Finding a chosen maximum zone-centre phonon frequency without LO shift among crystals of two elements

Target: a maximum zone-centre phonon frequency without LO shift of 1670.0 cm⁻¹, within 20.0 cm⁻¹, for one of 15 crystals of two elements. Calculations are done one at a time with PBEsol in GPAW. Earlier calculations give the mean nearest-neighbour distance of each candidate:

<table>
<tr><th>candidate</th><th>structure</th><th>mean nearest-neighbour distance (Å)</th></tr>
<tr><td>K3As</td><td>Fm-3m</td><td>3.47</td></tr>
<tr><td>TiZn2</td><td>cubic Laves</td><td>2.63</td></tr>
<tr><td>Si3Ge</td><td>C2/m</td><td>2.36</td></tr>
<tr><td>Al2Pt</td><td>P4/mmm</td><td>2.57</td></tr>
<tr><td>VSi2</td><td>I4/mmm</td><td>2.55</td></tr>
<tr><td>LaC2</td><td>I4/mmm</td><td>1.74</td></tr>
<tr><td>La2O3</td><td>P-3m1</td><td>2.42</td></tr>
<tr><td>ZnCo</td><td>CsCl type</td><td>2.46</td></tr>
<tr><td>RbBr</td><td>rock salt</td><td>3.42</td></tr>
<tr><td>InC</td><td>P6_3/mmc</td><td>2.21</td></tr>
<tr><td>CuW</td><td>CsCl type</td><td>2.60</td></tr>
<tr><td>YAu2</td><td>I4/mmm</td><td>2.98</td></tr>
<tr><td>Ga2Cu</td><td>P4/mmm</td><td>2.52</td></tr>
<tr><td>YPt3</td><td>Cu3Au type</td><td>2.87</td></tr>
<tr><td>Li3Zn</td><td>Fm-3m</td><td>2.76</td></tr>
</table>

Among crystals of two elements, a larger mean nearest-neighbour distance mostly goes with a lower maximum zone-centre phonon frequency without LO shift, according to earlier results. The choice follows this.

Starting with TiZn2, the maximum zone-centre phonon frequency without LO shift comes out at 335.5 cm⁻¹.

To bring the value up, LaC2 is chosen (mean nearest-neighbour distance 1.74 Å, smaller). Result: 1657.2 cm⁻¹.

This crystal fits the target, and the search ends after two runs.